# A search among crystals of space group P6_3/mmc that contain carbon for a wanted density of states near the Fermi level

There are 10 crystals of space group P6_3/mmc that contain carbon to choose from. The aim is a density of states near the Fermi level of 0.63 states/eV per atom, within 0.01 states/eV per atom. Candidates are calculated one after the other with LDA in CP2K 2026.2.

Each candidate's mean nearest-neighbour distance is available from earlier calculations. These values appear in the table that follows.

```
candidate	mean nearest-neighbour distance (Å)
Zr2AlC	2.45
V2AlC	2.16
V2GeC	2.15
Ti2SnC	2.30
Zr3C2	2.24
V2GaC	2.15
MoC	2.17
Ti2AlC	2.26
Ti2GeC	2.24
Ti2GaC	2.25
```

Among crystals of space group P6_3/mmc that contain carbon, a larger mean nearest-neighbour distance mostly goes with a lower density of states near the Fermi level. We use this to guide the search.

1. The search starts with Ti2AlC, which gives 0.33 states/eV per atom.
2. The result lies below the target. We therefore turn to a crystal with a smaller mean nearest-neighbour distance: V2GeC, at 2.15 Å. Its value is 0.63 states/eV per atom.

With this result the target is met. The search ends here.